**Screening crystals that contain germanium by minimum direct gap**

To identify, among 8 crystals that contain germanium, a crystal with a minimum direct gap of 0.535 eV to within 0.100 eV, LDA calculations in GPAW 26.7.0 are carried out for one candidate after another. The crystal structures had previously been relaxed with r2SCAN.

The mean atomic mass is already known for every candidate and is listed in the following table.

```
candidate    structure  mean atomic mass (u)
Mg2GeSnO6           R3                  33.6
GeSnO4            P312                  42.6
ZnBeGe2N4          I-4                  34.5
TiGeO4            P312                  30.7
ZrSiGeO6            P2                  32.0
Ge2Bi2Te3S2         Cm                 112.2
CaCu2GeSe4       I-42m                  69.5
SiGeO4            Pmmm                  27.5
```

Among crystals that contain germanium, a higher mean atomic mass has generally gone together with a smaller minimum direct gap in earlier results. The search makes use of this.

We begin with ZnBeGe2N4, which gives 2.539 eV.

To lower the result, a candidate with a higher mean atomic mass is needed, and CaCu2GeSe4 (69.5 u) is calculated next, giving 0.570 eV.

The target of 0.535 eV is matched to within the tolerance, and the search among the crystals stops here.